### Finding the pressure that gives GeBi2Te2Se2 (R-3m) a target lattice parameter a

This search asks at which pressure the lattice parameter a of GeBi2Te2Se2 (R-3m) reaches 3.933 Å, within 0.010 Å. MS-B86bl calculations in VASP answer it. Runs exist only at the following settings: 0, 2, 4 and 6 GPa.

We start at 0 GPa and obtain 4.152 Å. Because the value is too high and pressure usually shortens the lattice parameters, the search chooses 2 GPa next. That run returns 4.061 Å. A straight line through the two latest runs hits the target at roughly 4.8 GPa. At 4 GPa, the nearest available setting, the result is 3.992 Å. The last two runs, joined by a straight line, point to about 5.7 GPa. The closest available setting, 6 GPa, gives 3.931 Å. This lies within the tolerance, so the search stops.